**Selection among crystals of space group Pmm2 that contain antimony by Young's modulus**

Calculations with PET-OMat-S in UPET 0.3.1 are carried out on 12 crystals of space group Pmm2 that contain antimony, one at a time, to find one with a Young's modulus of 84.4 GPa, within 2.0 GPa. For all candidates, the mean nearest-neighbour distance has already been calculated. The values are collected below.

```
candidate      mean nearest-neighbour distance (Å)
AlGa3SbAsP2                                 2.4542
AlNi2Sb                                     2.4670
In4B4Sb5As3                                 2.3911
GaIn3Sb2As2                                 2.6886
Ga3InSbN3                                   2.1346
Ga3InSbP3                                   2.4577
AlGaIn2Sb2As2                               2.6197
Al3In3Sb2AsP3                               2.5241
Al4Bi2SbP                                   2.6340
Ag12Sn3Sb                                   2.9785
Ga3In2TlSb6                                 2.7610
Ga3InSbAs3                                  2.5478
```

Earlier results for crystals of space group Pmm2 that contain antimony show that those with a larger mean nearest-neighbour distance mostly have a lower Young's modulus. This relation is used to guide the choice of candidates. The first calculation is carried out for AlGa3SbAsP2 and yields a Young's modulus of 96.6 GPa. This is too high, so a crystal with a larger mean nearest-neighbour distance is chosen next: Ga3InSbAs3, with a mean nearest-neighbour distance of 2.5478 Å. It gives 75.1 GPa. Fitting a straight line to the last two points gives a mean nearest-neighbour distance of roughly 2.5073 Å for the target. Among the candidates left, Al3In3Sb2AsP3, with 2.5241 Å, is closest. Its result is 73.2 GPa. The outcome for Al3In3Sb2AsP3 runs against the rule of thumb, as it moves away from the target. The mean nearest-neighbour distance is therefore not a complete guide, and further candidates are considered. Since the result falls short of the target, the next candidate should have a smaller mean nearest-neighbour distance. Ga3InSbP3, at 2.4577 Å, is selected and yields 86.1 GPa. With this result the search is complete after four runs. The crystal matches 84.4 GPa within the tolerance.